Target band gap of Al2TeSe (R3m) and the number of layers that yields it

For Al2TeSe (R3m), we vary the number of layers until the band gap matches 0.8 eV within 0.1 eV. All runs use PBE+D3(BJ) in CP2K. The available settings are limited to 1, 2, 3 and 4 layers.

A first run at 1 layer gives a value of 1.7 eV. Since the first run starts from the edge of the range and gives too high a value, the search can only move one way. The run with 2 layers follows and gives 1.2 eV. The value moves toward the target but does not reach it. We go further, to 4 layers, and obtain 0.4 eV. Between 2 layers and 4 layers, where the target lies, we try 3 layers and obtain 0.8 eV. This value is within the tolerance, which ends the search.